## Which of the crystals that contain boron has the wanted shear modulus

I looked for a shear modulus of 89.1 GPa, within 5.0 GPa, among 13 crystals that contain boron. Each candidate was calculated in turn, using PET-OMAD-S in UPET 0.3.1. Below is what earlier calculations give for the mean nearest-neighbour distance of each candidate.

```
candidate,structure,mean nearest-neighbour distance (Å)
Al2Ga3BP6,Cm,2.1902
HfNbB2,Pmn2_1,2.1513
Al2B4Sb2AsP3,Cm,2.1093
GaB2N3,Imm2,1.6197
GaCu2BTe4,I-4,2.4031
GaB2SbAs2,P3m1,2.1955
Y6GaPbBC,P4mm,2.6246
InB7As3P5,Cm,2.0058
InBAs2,R3m,2.2264
AlB4Sb3As2,Imm2,2.1801
In3BSb4,P-43m,2.5147
In2B2SbAs2P,C2,2.1955
Ta4BC,I422,2.4280
```

The choice follows a trend seen for crystals that contain boron: where the mean nearest-neighbour distance is larger, the shear modulus is mostly lower.

The first run was for InBAs2. It gave a shear modulus of 32.2 GPa. That falls short. A crystal with a smaller mean nearest-neighbour distance should help, so I ran InB7As3P5, whose mean nearest-neighbour distance is 2.0058 Å. It gave 91.8 GPa. This one fits, so I stopped here.